Setting the minimum direct gap of K2S2ClO4F (Pm) by adjusting the strain along [100] under uniaxial stress

This page records a search for the strain along [100] under uniaxial stress at which the minimum direct gap of K2S2ClO4F (Pm) comes to 2.03 eV, with a tolerance of 0.01 eV. All runs use r2SCAN in VASP. Structures were not relaxed in these runs but taken from a prior relaxation with PBEsol. Any answer must be taken from the settings that can actually be run, which are -3, -2, -1 and 0 %.

We start at 0 %, which gives 2.08 eV.

With the first run at the end of the available range and its result too high, the search can only move one way. Next is −2 %, which gives 1.99 eV.

Drawing a straight line through the last two results puts the target at roughly −1.1 %. We therefore run at −1 %, the closest setting available, and get 2.03 eV.

That is close enough to the target of 2.03 eV, and the search stops after three runs.